Task: find the pressure at which GaIn3Sb2P2 (Cmm2) has a mean nearest-neighbour distance of 2.514 Å ± 0.003 Å, using PBEsol in the unnamed code. Only 0, 1, 2, 3 and 4 GPa are available as settings for the runs.

A first calculation at 0 GPa yields 2.543 Å. The current result is too high. Because pressure usually brings the atoms closer together, the step goes to 2 GPa. It gives 2.512 Å. The result is close enough to 2.514 Å, and the search ends here.